To find the pressure at which the mean nearest-neighbour distance of TiSi2 (Fddd) comes to 2.486 Å (within 0.003 Å), I did a series of PET-OMAD-S calculations with UPET 0.3.1. Only 0, 4, 8 and 12 GPa are available as settings for these runs.

At 0 GPa, the first result was 2.524 Å.
With the current value too high, and given that pressure usually brings the atoms closer together, the sensible next step was 8 GPa. It produced 2.488 Å.
That was close enough, so the search ended after two runs.